Search over biaxial strain in the (0001) plane for a target mean nearest-neighbour distance of WMoSe2S2 (P3m1)

The aim was to find the biaxial strain in the (0001) plane at which the mean nearest-neighbour distance of WMoSe2S2 (P3m1) reached 2.4766 Å, within 0.0020 Å. This was answered with PBE+D3(BJ) calculations in VASP. Runs were possible only at the following settings: 0, +1.5, +3 and +4.5 %.

The first run, at 0 %, gave 2.4480 Å.

Because stretching a crystal usually moves its atoms apart and the value so far was too low, the setting +1.5 % was tried next. It gave 2.4583 Å.

A linear estimate from the last two runs put the target at about +4.2 %. The run was made at +4.5 %, the nearest available, and gave 2.4813 Å.

The target lay between the results at +1.5 % and +4.5 %, so the next run was made at +3 %, between the two. It gave 2.4694 Å.

The search ended without a match. The settings +3 % and +4.5 % are neighbours, and their results bracketed 2.4766 Å, yet both fell outside the tolerance. The nearest was +4.5 %, at 2.4813 Å. Linear interpolation between them placed the target at about +3.9 %.